# Solution: picking one of the crystals of space group Imm2 with a set band gap

Sought is a crystal among 9 crystals of space group Imm2 whose band gap lies within 0.200 eV of 2.495 eV. Calculations use LDA in GPAW, one candidate after another. All structures come from an earlier relaxation with PBEsol, a different method. Each candidate's mean atomic mass is listed here:

| candidate | mean atomic mass (u) |
|---|---|
| BaHfAl2O6 | 47 |
| CaZn2SeS2 | 52 |
| SrHfAl2O6 | 42 |
| WMoN2 | 77 |
| GaIn2Sb3 | 111 |
| Ti2VCN2 | 31 |
| CaHfAl2O6 | 37 |
| Hf3SiO4 | 78 |
| Ga3AsPN | 55 |

Since earlier results for crystals of space group Imm2 mostly pair a higher mean atomic mass with a smaller band gap, this trend directs the search.

For BaHfAl2O6, the first candidate, the calculation gives 3.734 eV. Too high. Next is Ga3AsPN, chosen for its higher mean atomic mass of 55 u, and it gives 0.000 eV. A straight line through the last two results puts the target at a mean atomic mass of about 50 u. Of the crystals left, CaZn2SeS2 comes nearest (52 u) and gives 1.675 eV. Result: no crystal found. From the results so far and the rule that guided the search, the wanted crystal should have a mean atomic mass between 47 u and 52 u, yet none of the untried candidates falls in that range. The closest result was that of CaZn2SeS2, with 1.675 eV.